The target was a product of resistivity and mean free path of 9.0 ×10⁻¹⁶ Ω m², with a tolerance of 0.1 ×10⁻¹⁶ Ω m², and the candidates were 9 crystals of space group Imm2. Each run used PBEsol in GPAW and covered a single candidate.

Earlier calculations had given the volume per atom for every candidate. These values are collected in the following table.

<table>
<tr><th>candidate</th><th>volume per atom (Å³)</th></tr>
<tr><td>HfTaWC3</td><td>11.1</td></tr>
<tr><td>TaWN2</td><td>10.3</td></tr>
<tr><td>HfTaVC3</td><td>10.7</td></tr>
<tr><td>TaMoN2</td><td>10.3</td></tr>
<tr><td>TaWC2</td><td>10.8</td></tr>
<tr><td>WMoC2</td><td>10.2</td></tr>
<tr><td>NbWC2</td><td>10.7</td></tr>
<tr><td>HfTaNbC3</td><td>11.4</td></tr>
<tr><td>HfTaMoC3</td><td>11.1</td></tr>
</table>

The choice was guided by earlier results for crystals of space group Imm2: among them, a larger volume per atom mostly came with a smaller product of resistivity and mean free path. Starting with TaMoN2, we found a product of resistivity and mean free path of 10.9 ×10⁻¹⁶ Ω m². The last value exceeded the target, so HfTaVC3, with its larger volume per atom of 10.7 Å³, was calculated next, giving 10.7 ×10⁻¹⁶ Ω m². Being too high, the result led to the choice of TaWC2, a crystal with a larger volume per atom of 10.8 Å³, which yielded 9.9 ×10⁻¹⁶ Ω m². Since the last result was too high, a candidate with a larger volume per atom was taken. For HfTaWC3 (11.1 Å³), 9.0 ×10⁻¹⁶ Ω m² was obtained. The result was within the tolerance of the target, which identified this crystal as the one sought.